Which of 9 crystals that contain yttrium has a maximum zone-centre phonon frequency without LO shift of 184 cm⁻¹, within 20 cm⁻¹? The maximum zone-centre phonon frequency without LO shift is calculated with r2SCAN+rVV10 in the unnamed code, one candidate at a time. For each candidate, the mean nearest-neighbour distance is already known from earlier calculations and is given below.

```json
[
  {"candidate": "Y2Al8Co (P4/mmm)", "mean nearest-neighbour distance (Å)": 2.7315},
  {"candidate": "YGaP2 (P3m1)", "mean nearest-neighbour distance (Å)": 2.4545},
  {"candidate": "YScInN3 (P3m1)", "mean nearest-neighbour distance (Å)": 2.3134},
  {"candidate": "YTaPb2O6 (Amm2)", "mean nearest-neighbour distance (Å)": 2.0448},
  {"candidate": "Y2CoSn8 (P4/mmm)", "mean nearest-neighbour distance (Å)": 3.0089},
  {"candidate": "YAl2N3 (P-3m1)", "mean nearest-neighbour distance (Å)": 2.1377},
  {"candidate": "YNiBi (half-Heusler)", "mean nearest-neighbour distance (Å)": 2.7804},
  {"candidate": "YGa2N3 (P-3m1)", "mean nearest-neighbour distance (Å)": 2.1986},
  {"candidate": "YGaInN3 (P3m1)", "mean nearest-neighbour distance (Å)": 2.2691}
]
```

Since earlier results for crystals that contain yttrium show that those with a larger mean nearest-neighbour distance mostly have a lower maximum zone-centre phonon frequency without LO shift, the mean nearest-neighbour distance of each candidate offered a guide to where its maximum zone-centre phonon frequency without LO shift would lie. The search starts with YAl2N3, which gives a maximum zone-centre phonon frequency without LO shift of 740 cm⁻¹. With the value too high, a candidate with a larger mean nearest-neighbour distance follows. Y2CoSn8, whose mean nearest-neighbour distance is 3.0089 Å, gives 169 cm⁻¹. With this, the search has found the crystal it was looking for after two runs.